**Finding the pressure that gives Mg2SiO4 (Pnma) a chosen change in volume per atom**

Let's find the pressure at which the change in volume per atom of Mg2SiO4 (Pnma) hits -2.3 %, within 0.2 %. We use LAMMPS 22 Jul 2025 with rigid-ion Morse for each run. Keep in mind that runs are possible only at 1.5, 3, 4.5 and 6 GPa, and at no other setting.

We begin at 1.5 GPa, which gives -1.2 %. Starting at the edge of the available settings gave a value above what we want. Nothing lies past that edge, so the search can only continue inward, with 3 GPa. That run gives -2.3 %. That is within the tolerance of the target, so the search ends here.